Calculations with MACE-MPA-0 in MACE 0.3.16 are used to find which of 12 crystals that contain lithium has an elastic constant C12 of 16 GPa to within 4 GPa, treating one candidate at a time.

Values of the mean nearest-neighbour distance from earlier calculations are available for all candidates and are collected below.

```
candidate	structure	mean nearest-neighbour distance (Å)
LiGdAl3	I4mm	2.618
Li2LaCd	Heusler	3.124
LiAsO2	R-3m	2.213
LiMnS2	R-3m	2.481
LiAl2Co	Heusler	2.527
LiScIr4O8	F-43m	2.058
Li2InNi	F-43m	2.696
Li9Sn4	P6_3/mmc	2.800
Na2Li2SO	R3m	2.317
Li6CdO4	P4_2/nmc	1.977
Li4ZnAg2Si	R3m	2.628
Li6NiPb2	P-62m	2.741
```

In earlier results for crystals that contain lithium, the mean nearest-neighbour distances and elastic constants C12 mostly move in opposite directions: a larger mean nearest-neighbour distance goes with a lower elastic constant C12. The search draws on this.

The first crystal taken up is Li6CdO4, and its elastic constant C12 is found to be 73 GPa.

To bring the result down, a candidate with a larger mean nearest-neighbour distance is needed. The next calculation is for LiAsO2, with a mean nearest-neighbour distance of 2.213 Å, and gives 58 GPa.

The straight line defined by the two most recent results reaches the target at a mean nearest-neighbour distance near 2.874 Å. Accordingly, Li9Sn4 is calculated next, its mean nearest-neighbour distance of 2.800 Å being the closest among those left. The result is 21 GPa.

The result lies above the target. Moving to a larger mean nearest-neighbour distance, the next candidate is Li2LaCd (3.124 Å), which gives 17 GPa.

The result matches the target of 16 GPa within the tolerance, so this crystal is the one sought, found after four runs.